At what biaxial strain in the (001) plane does the band gap of Ga2O3 (C2/m) come to 2.45 eV, within 0.01 eV? To find out, calculations were run with PBEsol in VASP 6.6.1. Calculations are available only at the settings -3, -2, -1 and 0 %.

The first run, at 0 %, gives 2.21 eV. The result of the first run, made at an end of the range, is too low. Only settings on one side are left, and -1 % comes next, giving 2.30 eV.

A straight line fitted to the previous two runs crosses the target at about -2.7 %. The next calculation uses the closest available setting, -3 %, and yields 2.45 eV. That result is within the tolerance, and the search is complete after three runs.